Using revPBE in SIESTA, the Fermi velocity is calculated for one candidate after another, in order to find which of 8 crystals that contain ruthenium reaches 4.08 ×10⁵ m/s within 0.02 ×10⁵ m/s. The structures entering these calculations were taken from an earlier relaxation with PBEsol. The table below lists the mean atomic mass of each candidate, which is already known.

```
candidate          mean atomic mass (u)
FeRu2Pb (Heusler)                   116
TiRu3 (I4/mmm)                       88
TiRu2W (P4/mmm)                     108
CuAg2Ru (P3m1)                       95
FeRu2Sn (Heusler)                    94
VFeRu2 (Heusler)                     77
TaFeRu2 (Heusler)                   110
CoNiRu2 (R-3m)                       80
```

The choice is guided by earlier results for crystals that contain ruthenium: where the mean atomic mass is higher, the Fermi velocity is mostly higher as well.

The search begins with TiRu2W. Its Fermi velocity is calculated to be 4.77 ×10⁵ m/s.

Since the value is too high, a candidate with a lower mean atomic mass is chosen, namely TiRu3 (88 u). The calculation gives 3.48 ×10⁵ m/s.

A straight line through the last two results puts the target at a mean atomic mass of about 97 u. Of the crystals left, CuAg2Ru comes nearest, with 95 u. It gives 4.08 ×10⁵ m/s.

As this agrees with the target value of 4.08 ×10⁵ m/s within the tolerance, this crystal is the one sought.